At which share of O replaced by S does the volume per atom of WO3 (ReO3 type) reach 21.07 Å³, within 0.90 Å³? Calculations with PET-MAD-S 1.6 in UPET answer this. Settings other than 0, 33.3, 50, 83.3 and 100 % are not available.

First run: 100 %, with 25.33 Å³. Since the first run, at an extreme setting, came out too high, only the settings on one side remain. Setting 50 % follows and gives 18.81 Å³. By a straight line through the last two results, the target lies at about 67 %. Run at the nearest setting, 83.3 %: 23.08 Å³. No setting meets the tolerance. The target 21.07 Å³ lies between the results for 50 % and 83.3 %, but neither is close enough. The nearest is 83.3 %, with 23.08 Å³. Linear interpolation reaches the target at about 68 %.